We want the pressure that brings the density of Ni3Ag3Sn2 (P4mm) to 10.34 g/cm³. A deviation of up to 0.02 g/cm³ is accepted. The runs use PBEsol, in VASP 6.6.1. Bear in mind that the runs are limited to 0, 2, 4 and 6 GPa.

Run one, at 0 GPa, returns 10.05 g/cm³.
So far the value is too low. Since pressure raises the density, the search moves to 4 GPa. The result is 10.34 g/cm³.
The target is met, so the search finishes.